The electron affinity across films that contain tellurium and how to locate a target value

We have 11 films that contain tellurium and want one with an electron affinity of 3.359 eV, give or take 0.050 eV. The electron affinity is calculated with WC, using GPAW, for one crystal at a time. The structures used here had already been relaxed with another method, PBE.

From earlier calculations we already know the band gap of every candidate. These values are collected in the following table.

\begin{tabular}{lrrr}
\hline
candidate & crystal structure & film & band gap (eV) \\
\hline
GeSn2Te2Se(11-20) & P3m1 & 8.7 Å & 0.775 \\
Ge2Sb2Te5(010) & Cm & 12.2 Å & 0.543 \\
GaAuTeS(11-20) & R3m & 8.5 Å & 1.107 \\
ZnTe(110) & zinc blende & 13.1 Å & 1.515 \\
InTe(100) & I4/mcm & 12.9 Å & 0.325 \\
TeO2(010) & P2\_12\_12\_1 & 10.2 Å & 2.862 \\
CdTe(10-10) & P3\_221 & 13.3 Å & 1.014 \\
Pb2TeS(11-20) & R-3m & 8.9 Å & 1.169 \\
BiSbTe2Se(010) & Cm & 4.2 Å & 1.435 \\
Tl6TeO6(0001) & R-3 & 11.2 Å & 1.699 \\
MgZn2CdTe4(010) & Cm & 11.2 Å & 1.617 \\
\hline
\end{tabular}

For films that contain tellurium, earlier results give a useful rule: the band gap and the electron affinity mostly move in opposite directions, so a larger band gap points to a smaller electron affinity. We let this guide the search.

We start with CdTe(10-10). Its electron affinity is 3.608 eV.

The result is above the target, so the next candidate should have a larger band gap. We take BiSbTe2Se(010), whose band gap is 1.435 eV, and get 3.389 eV.

This crystal meets the target of 3.359 eV within the tolerance, so it is the one we were looking for. The search took two runs.